Selecting from crystals that contain indium for a required maximum zone-centre phonon frequency without LO shift

The aim is to find which of 14 crystals that contain indium has a maximum zone-centre phonon frequency without LO shift of 233 cm⁻¹ to within 20 cm⁻¹. Candidates are taken one at a time and calculated with MACE-MPA-0 in MACE 0.3.16. From earlier calculations, the mean nearest-neighbour distance of each candidate is already known. The values are listed below.

```json
[
  {"candidate": "InCu3O2", "structure": "P2", "mean nearest-neighbour distance (Å)": 1.942},
  {"candidate": "InAuS2", "structure": "C2/m", "mean nearest-neighbour distance (Å)": 2.626},
  {"candidate": "Al2GaIn3N6", "structure": "Cm", "mean nearest-neighbour distance (Å)": 1.967},
  {"candidate": "Sc2GaInSiO8", "structure": "Cm", "mean nearest-neighbour distance (Å)": 1.930},
  {"candidate": "Ga2In4Sb3As3", "structure": "Amm2", "mean nearest-neighbour distance (Å)": 2.762},
  {"candidate": "LaIn6", "structure": "P4/nbm", "mean nearest-neighbour distance (Å)": 2.994},
  {"candidate": "YGaIn2O6", "structure": "R3", "mean nearest-neighbour distance (Å)": 2.085},
  {"candidate": "YInSeO", "structure": "R3m", "mean nearest-neighbour distance (Å)": 2.569},
  {"candidate": "AlInS3", "structure": "R3c", "mean nearest-neighbour distance (Å)": 2.432},
  {"candidate": "In2AsP", "structure": "P-4m2", "mean nearest-neighbour distance (Å)": 2.616},
  {"candidate": "Mn3In2Ru3C2", "structure": "P4mm", "mean nearest-neighbour distance (Å)": 2.183},
  {"candidate": "InP", "structure": "zinc blende", "mean nearest-neighbour distance (Å)": 2.589},
  {"candidate": "GaIn3Cu4O8", "structure": "P2/m", "mean nearest-neighbour distance (Å)": 1.931},
  {"candidate": "InCd2Ag4Pd", "structure": "R-3m", "mean nearest-neighbour distance (Å)": 2.856}
]
```

In crystals that contain indium, as earlier results show, the maximum zone-centre phonon frequency without LO shift mostly decreases as the mean nearest-neighbour distance becomes larger. This served as our guide in the search.

The search begins with YInSeO. Its maximum zone-centre phonon frequency without LO shift is 344 cm⁻¹. Since the value is too high, the next choice is Ga2In4Sb3As3, with a larger mean nearest-neighbour distance of 2.762 Å. Its result is 167 cm⁻¹. A straight-line estimate through the latest two results gives a mean nearest-neighbour distance of about 2.690 Å. Of the candidates not yet calculated, InAuS2 lies nearest, at 2.626 Å, and yields 227 cm⁻¹. The result for InAuS2 is 227 cm⁻¹, close enough to 233 cm⁻¹. That ends the search after three runs.